We look for the thickness of a film with (001) faces at which the mean nearest-neighbour distance of ZrN (rock salt) reaches 2.231 Å, within 0.001 Å, and answer this with PBEsol calculations in VASP. We restrict the search to 6.8, 11.4, 15.9 and 20.4 Å, since the setup allows runs at these settings only.

The first result is 2.234 Å, at 15.9 Å.

Too high so far. To learn which way to go, we add a run at 20.4 Å, which gives 2.240 Å.

The last step goes the wrong way, so we turn to 11.4 Å, on the other side. It gives 2.231 Å.

This is within the tolerance, so the search ends.

The next table summarizes all runs described above, in the order in which we carried them out.

| thickness (Å) | mean nearest-neighbour distance (Å) |
|---|---|
| 15.9 | 2.234 |
| 20.4 | 2.240 |
| 11.4 | 2.231 |